## Locating the pressure at which GeSb2Se4 (I-4m2) reaches a set lattice parameter a

We search for the pressure that brings the lattice parameter a of GeSb2Se4 (I-4m2) to 5.6838 Å, allowing 0.0020 Å, using r2SCAN in the unnamed plane-wave code. The setting can take the values 0, 0.5, 1 and 1.5 GPa, and runs at intermediate settings are not possible.

The search begins at 1.5 GPa, which gives 5.6545 Å. So far the result is too low. It is known that pressure usually shortens the lattice parameters. This points to 0.5 GPa as the next setting, which yields 5.6829 Å. The result is close enough to 5.6838 Å, and no further runs are needed.